The aim of this search is to find which of 11 crystals that contain gallium has a minimum direct gap of 4.81 eV, within 0.20 eV. The minimum direct gap is calculated for one candidate at a time with HSEsol in VASP. The structures used here were relaxed beforehand with PBEsol. The search can draw on the mean atomic mass, which is known for each candidate and listed below.

| candidate | structure | mean atomic mass (u) |
|---|---|---|
| Ga2AsP | Pmn2_1 | 61 |
| GaInAsP | R3m | 73 |
| AlGaIn2O6 | P-6m2 | 42 |
| GaInO3 | R32 | 47 |
| Ga3AlN4 | Cm | 37 |
| GaIn3As4 | P-4m2 | 89 |
| Y2AlGaO6 | P-6m2 | 37 |
| GaInP2 | R3m | 62 |
| GaInCu2O4 | P-3m1 | 47 |
| ScAl2GaN4 | P-42m | 28 |
| GaIn3P4 | P-4m2 | 67 |

For crystals that contain gallium, a higher mean atomic mass has mostly been accompanied by a smaller minimum direct gap in earlier results. This relation is used to direct the search.

The search started from GaInCu2O4, for which the calculated minimum direct gap is 2.95 eV. The result lies below the target. Accordingly, ScAl2GaN4 was selected, whose mean atomic mass of 28 u is lower. Its calculation yielded 4.69 eV. This identifies the crystal sought, and no further candidates need to be examined.